I search for the strain along [010] under uniaxial stress that gives ScAl2GaN4 (Cm) a mean nearest-neighbour distance of 1.9143 Å, within 0.0005 Å. The runs use PBEsol in VASP. Keep in mind that the setup allows -4.5, -3, -1.5 and 0 % and nothing else.

The first run, at 0 %, gives 1.9216 Å. The value so far is too high. Since stretching a crystal usually moves its atoms apart, I move to -3 %, which gives 1.9146 Å. That result is close enough to 1.9143 Å, and the search ends after two runs.